Among 11 crystals of space group R3m, the one with a maximum zone-centre phonon frequency without LO shift of 237 cm⁻¹, within 20 cm⁻¹, was sought by calculating one candidate after another with PET-OMat-S+D3(BJ) in UPET 0.3.1.

For every candidate, the table below gives the mean atomic mass, which was known beforehand.

| candidate | mean atomic mass (u) |
|---|---|
| Zn2HgS3 | 71.3 |
| TiSiC2 | 25.0 |
| MgZn4Se4S | 63.4 |
| Mg2PCl | 28.8 |
| As2Te2Se | 96.8 |
| Si3Ge6Sn5 | 79.5 |
| Al2SeS | 41.2 |
| K4CdAsP | 53.5 |
| BiSbSe3 | 113.5 |
| Y2ScAlN4 | 38.2 |
| Cd2TeSe | 107.8 |

The choice of candidates was guided by a trend seen earlier for crystals of space group R3m: where the mean atomic mass is higher, the maximum zone-centre phonon frequency without LO shift is mostly lower.

1. Starting with BiSbSe3, the calculation yields 196 cm⁻¹.
2. The value is too low, which points to a crystal with a lower mean atomic mass, and Cd2TeSe, whose mean atomic mass is 107.8 u, yields 175 cm⁻¹.
3. Against the expected trend, the result for Cd2TeSe lies further from the target, a sign that more than the mean atomic mass matters. The search proceeds. To raise the value, the search moves to a lower mean atomic mass and takes Si3Ge6Sn5 (79.5 u), which gives 369 cm⁻¹.
4. A linear estimate based on the last two results suggests a mean atomic mass of about 98.8 u. The nearest remaining candidate is As2Te2Se, at 96.8 u, with a result of 226 cm⁻¹.

The value is close enough to 237 cm⁻¹ to identify this crystal as the one sought, after four runs.